Which share of Ti replaced by Cr brings Ti8CN3 (C222) to the target lattice parameter c?

We want the share of Ti replaced by Cr that brings the lattice parameter c of Ti8CN3 (C222) to 5.92 Å, allowing 0.02 Å either way. Calculations with PBE in SIESTA settle this. The settings we can compute are limited to 0, 12.5, 75 and 100 %.

To begin with, we calculate at 12.5 % and get 5.87 Å.

The result is too low, and with just one run the direction is unclear. We therefore try 0 %, which gives 5.91 Å.

That is within the tolerance, so the search stops here.